There are 11 crystals of space group P-42m to choose from. We look for one with a density of 4.90 g/cm³, within 0.20 g/cm³. The density is calculated with PBEsol in Quantum ESPRESSO, one candidate at a time. The following table gives the known mean atomic mass of every candidate.

```
candidate     mean atomic mass (u)
ZnCdHg2Te4                     136
ZnCdCu4Sn2S8                    58
ZrHf3O8                         63
Y2ScGaN4                        44
Si14GePb                        42
AlGaB2P4                        30
Cu8SO3                          49
AlGaIn2As4                      78
Hg4Te2SeS                      146
Zn2CdAs2                        79
YAl2GaN4                        34
```

Among crystals of space group P-42m, a higher mean atomic mass mostly goes with a higher density. This is known from earlier results. It guides the choice of candidates.

We start with Zn2CdAs2. The result is 6.02 g/cm³. We are above the target. Next is ZnCdCu4Sn2S8, with a lower mean atomic mass of 58 u. Its result is 4.79 g/cm³. The value agrees with 4.90 g/cm³ within the tolerance. So this crystal is the one we wanted.